The target is a density of 5.34 g/cm³ for MgSnN2 (R3m), with a tolerance of 0.02 g/cm³. We vary the pressure and compute each setting with SCAN in VASP 6.6.1. We restrict the calculations to the settings 0, 2.5, 5, 7.5 and 10 GPa, since the setup admits no others.

Starting at 0 GPa, we find 5.06 g/cm³. So far the value is too low. We know that pressure raises the density. The next run therefore uses 5 GPa and returns 5.25 g/cm³. A straight line through the two latest runs points to about 7.4 GPa. The closest available setting, 7.5 GPa, returns 5.33 g/cm³. That meets the tolerance, so no further run is needed.